### Matching the band gap of BaZrS3 (Pnma) to a goal through the biaxial strain in the (010) plane

At what biaxial strain in the (010) plane does the band gap of BaZrS3 (Pnma) come to 1.934 eV, within 0.030 eV? Calculations with HSE06@PBE in GPAW 26.7.0 answer this. The crystal structures had been relaxed beforehand with PBE. The available settings are limited to -4.5, -3, -1.5 and 0 %.

Starting at -4.5 %, the result is 1.542 eV. The first run already used a setting at one end of the range, and its result came out too low. That leaves only the settings on one side, so the next run uses -1.5 %, which gives 2.036 eV. The results at -4.5 % and -1.5 % enclose the target, so -3 % comes next. It yields 1.877 eV. Between the neighbouring settings -3 % and -1.5 %, the results bracket the target of 1.934 eV, but neither lies within the tolerance. So no available setting works here. The nearest is -3 %, giving 1.877 eV, and a straight line between the two results suggests the target would be met at about -2.5 %.

Here is a summary of all the runs above, kept in the order in which they were carried out.

```
strain (%)  band gap (eV)
-4.5                1.542
-1.5                2.036
-3                  1.877
```